**Reaching a target density in ScAlMgO4 (R3m) by adjusting the pressure**

Using rigid-ion Morse in LAMMPS 22 Jul 2025, we look for the pressure that brings the density of ScAlMgO4 (R3m) to 3.67 g/cm³, with a tolerance of 0.01 g/cm³. The available settings are limited to 0, 2, 4 and 8 GPa.

Starting at 2 GPa, the result is 3.57 g/cm³. Our current value is too low, and pressure raises the density. The search therefore moves to 4 GPa, which gives 3.61 g/cm³. From a straight line through the previous two runs, the estimate is about 7.0 GPa. The next run is at 8 GPa, as near to it as we can get, giving 3.67 g/cm³. That is within the tolerance, so the search ends here.